Finding the uniaxial strain along x that gives MgO (rock salt) the wanted band gap

The task is to find the uniaxial strain along x at which the band gap of MgO (rock salt) reaches 3.98 eV, within 0.04 eV. We answer this with PBEsol calculations in the unnamed code. You can pick from -2.66, -0.69, 0, +1.48 and +5.95 %, and no other settings are possible for the runs.

The first run, at 0 %, gives 4.62 eV. That is too high. One run does not tell us which way to go, so we make a second run at −0.69 %, which gives 4.68 eV. From the last two runs, a linear estimate puts the target at roughly +7.36 %. We run at +5.95 %, as close as we can get, and obtain 4.00 eV. That is close enough to 3.98 eV, and the search ends after three runs.